Locating a target minimum direct gap within crystals that contain rubidium

Among 10 crystals that contain rubidium, one with a minimum direct gap of 4.604 eV, within 0.100 eV, is sought. The minimum direct gap is calculated for one candidate at a time at the r2SCAN level with VASP 6.6.1. The volume per atom of each candidate, as known from earlier calculations, is listed in the following table.

| candidate | structure | volume per atom (Å³) |
|---|---|---|
| Rb2LuTlCl6 | P4/mmm | 35.6 |
| Rb2PtCl6 | Fm-3m | 27.5 |
| RbCdI3 | P6_3mc | 42.8 |
| RbCdCl3 | P6_3mc | 29.0 |
| Rb2ZnSeSO6 | R-3m | 15.3 |
| RbAuCl4 | P2_1/c | 30.4 |
| RbLaTiO4 | I4mm | 16.5 |
| RbZn2BCl2O3 | R32 | 21.7 |
| Cs2RbBiF6 | Fm-3m | 23.6 |
| RbLiS | P4/nmm | 23.5 |

The choice of candidates is guided by earlier results for crystals that contain rubidium, in which those with a larger volume per atom mostly show a smaller minimum direct gap.

1. The first candidate, RbLaTiO4, yields a minimum direct gap of 2.946 eV.
2. A smaller volume per atom is sought next because the value is too low, and Rb2ZnSeSO6, with a volume per atom of 15.3 Å³, gives 4.595 eV.

This crystal is therefore the one sought, and the search was ended after two runs.